Pressure required for a target volume per atom of ZrCo6SiGe5 (P6mm)

At which pressure does the volume per atom of ZrCo6SiGe5 (P6mm) reach 12.15 Å³, within 0.05 Å³? Calculations with PBEsol in VASP answer this. Calculations are available only at 0, 2.5, 5 and 10 GPa.

First run: 2.5 GPa, with 12.44 Å³.
With the value too high and given that pressure lowers the volume per atom, the next run uses 5 GPa. It gives 12.29 Å³.
The last step fell short in the right direction, so 10 GPa, further on, comes next: 12.03 Å³.
The search ends without a match. Settings 5 GPa and 10 GPa are neighbours whose results bracket 12.15 Å³, yet both fall outside the tolerance. Closest is 10 GPa, at 12.03 Å³, and a straight line between the two results meets the target near 7.7 GPa.